The question here is at which share of Mg replaced by Ca the Young's modulus of MgHgO2 (R-3m) reaches 48.1 GPa, within 2.0 GPa, and we answer it with r2SCAN calculations in the unnamed plane-wave code. The calculations can only be carried out at 0, 33.3, 66.7 and 100 %, so the answer has to come from among these settings.

Starting from 66.7 %, the result is 57.2 GPa.

Since the value is too high and one point alone gives no direction, we try 100 % next, which yields 47.3 GPa. That is close enough to the target of 48.1 GPa, and no further runs are needed.